## Searching films that contain tin for a target electron affinity

Calculations with PBE in VASP 6.6.1 are run on one candidate at a time to find which of 12 films that contain tin has an electron affinity of 2.045 eV, within 0.080 eV. Structural relaxation was done in a separate, earlier step with PBEsol, and the values here were computed on the resulting structures.

Earlier calculations give the band gap of each candidate, and these values are listed in the following table.

```
candidate,crystal structure,film,band gap (eV)
SnTe(001),rock salt,9.4 Å,0.2
SnPbSeS(11-20),R3m,4.2 Å,1.3
Ge2SnO6(001),C2/c,10.6 Å,1.2
SiGe3Sn2(11-20),P3m1,"8.4 Å, H-capped",0.9
Si4GeSn(010),Imm2,"8.0 Å, H-capped",0.9
GeSnTeSe(11-20),R3m,6.3 Å,0.3
GeSn(110),zinc blende,"10.8 Å, H-capped",0.5
Si3Ge2Sn(11-20),P3m1,"6.0 Å, H-capped",1.5
SnPb2TeSe2(010),Imm2,6.2 Å,0.9
GeSn2C(11-20),R3m,5.8 Å,0.2
Sc2SnO5(001),–,"10 Å, O at the surface",3.3
SnC(11-20),wurtzite,"7.1 Å, H-capped",2.6
```

Since earlier results for films that contain tin show that those with a larger band gap mostly have a smaller electron affinity, the band gap served as a guide in choosing the next candidate.

For SnPbSeS(11-20), the first crystal tried, the result is 3.309 eV.

Being above the target, this calls for a larger band gap. The next candidate is therefore SnC(11-20), whose band gap of 2.6 eV leads to 2.174 eV.

To bring the value down, the search turns to Sc2SnO5(001), which has a larger band gap of 3.3 eV. Its result is 2.044 eV.

This crystal is the one that was looked for, and the search stopped here.